**Screening crystals of three elements by minimum direct gap**

This entry searches 13 crystals of three elements for one whose minimum direct gap is 1.089 eV to within 0.100 eV. Candidates are calculated one after another with HSE06@PBE, using GPAW 26.7.0. The geometries are taken from an earlier relaxation carried out with r2SCAN. Already known for all of them, the mean atomic mass is shown in the following table.

| candidate | mean atomic mass (u) |
|---|---|
| AlGa2Sb3 (Imm2) | 88.62 |
| Zn3CdO4 (Cm) | 46.57 |
| Hf3Si3N8 (C2) | 52.27 |
| In4Te5O (Cm) | 111.33 |
| GaIn3P4 (Amm2) | 67.26 |
| Ca2AuN (Heusler) | 72.78 |
| Si2PbN4 (P2_1/m) | 45.63 |
| CaSeO4 (I4_1/a) | 30.51 |
| Ag2SeBr6 (Fm-3m) | 86.02 |
| NaRhO2 (R-3m) | 39.47 |
| ZrHfS4 (I-4m2) | 66.33 |
| CaZnO2 (I4_1/amd) | 34.36 |
| InHO2 (Pmn2_1) | 36.96 |

The choice is guided by earlier results for crystals of three elements, in which the minimum direct gap mostly falls as the mean atomic mass rises.

1. The calculation for CaZnO2, the first candidate, yields a minimum direct gap of 4.525 eV.
2. As the result is too high, the search moves to a higher mean atomic mass and takes AlGa2Sb3 (88.62 u), which comes out at 1.072 eV.

The value is close enough to the target of 1.089 eV, so the search ends with this crystal.